Among 12 crystals with the zinc-blende structure, I searched for a volume per atom of 14.95 Å³ within 0.80 Å³, running BLYP in the unnamed code for one candidate at a time.

Known beforehand for each candidate is its mean atomic mass:

\begin{tabular}{lr}
\hline
candidate & mean atomic mass (u) \\
\hline
CdSe & 95.7 \\
BAs & 42.9 \\
AlAs & 51.0 \\
GaP & 50.3 \\
BN & 12.4 \\
ZnS & 48.7 \\
HgS & 116.3 \\
SiC & 20.0 \\
BeSe & 44.0 \\
HgSe & 139.8 \\
InAs & 94.9 \\
GaAs & 72.3 \\
\hline
\end{tabular}

Earlier results for crystals with the zinc-blende structure show that those with a higher mean atomic mass mostly have a larger volume per atom. That guides the choice here.

I started with BN. Result: 6.07 Å³.

Below target, so the next candidate has a higher mean atomic mass: AlAs at 51.0 u. It gives 24.34 Å³.

From a straight-line estimate the target should lie at a mean atomic mass of about 31.2 u. Next is SiC (20.0 u), giving 10.74 Å³.

Linear estimate from the last two points: mean atomic mass about 29.6 u. Nearest candidate left: BAs at 42.9 u. Result: 14.46 Å³.

This crystal meets the target within the tolerance. Total: four runs.